### Matching a required effective hole mass within a set of crystals of space group Cm

Which of 13 crystals of space group Cm reaches an effective hole mass of 1.4 mₑ within 0.1 mₑ? I address this with PBEsol calculations in VASP, one candidate after another.

I start from the band gap values of the candidates, known from earlier calculations and collected in the following table.

| candidate | band gap (eV) |
|---|---|
| NaLuC4 | 2.093 |
| Ba3HfAl2O8 | 2.734 |
| Al4In8SbAsP10 | 0.656 |
| Al4GaAs2P3 | 1.159 |
| Cd6Te5Se | 0.507 |
| Cd5PbTeSe3S2 | 0.647 |
| Mg2ZnCdSe2S2 | 0.515 |
| AlGa2BP4 | 0.794 |
| Cd6TeSe5 | 0.309 |
| TaNb5N10 | 0.753 |
| Mg2ZnHgTe4 | 0.875 |
| Y2Al3GaN6 | 2.114 |
| LaY3O6 | 3.994 |

In earlier results for crystals of space group Cm, candidates with a larger band gap mostly showed a larger effective hole mass. I choose the next candidate accordingly.

For the first candidate, Ba3HfAl2O8, the calculation gives 1.8 mₑ. The result exceeds the target. I therefore choose Y2Al3GaN6, whose band gap is smaller at 2.114 eV, and obtain 1.4 mₑ. This crystal matches the target of 1.4 mₑ within the tolerance, so it is the one I was looking for. The search took two runs.